## Target band gap of H15C14SO (P-1) and the corresponding pressure

The question is at which pressure the band gap of H15C14SO (P-1) comes to 0.54 eV, within 0.01 eV. It was answered by calculations with MS0 using VASP. The structures used had been relaxed beforehand with r2SCAN+D3(BJ). Results can be obtained at 0, 1, 2 and 4 GPa, and at no other settings.

The calculation at 0 GPa, the first of the series, gave 0.82 eV. With the first run placed at the end of the range and its value found to be too high, the settings on one side were excluded. The calculation at 1 GPa followed and gave 0.71 eV. According to a straight line through the two latest results, the target lies at about 2.5 GPa. At 2 GPa, the nearest possible setting, 0.63 eV was obtained. By a linear estimate, the target is reached at about 3.1 GPa. The run at the nearest setting, 4 GPa, yielded 0.53 eV. The target of 0.54 eV was thus met within the tolerance, and no further runs were made.